At what biaxial strain in the (0001) plane does the minimum direct gap of La2MgSiO6 (R-3) reach 3.889 eV, within 0.030 eV? Calculations with PBEsol in VASP answer the question. The calculations could be run only at -3.6, -2.4, -1.2 and 0 %.

The search begins at 0 %, which gives 4.176 eV.

The first run sat at one end of the range of settings, and its result came out too high. That leaves settings on one side only. The next run, at −2.4 %, gives 3.905 eV.

It lies within the tolerance of the target. No further run is needed.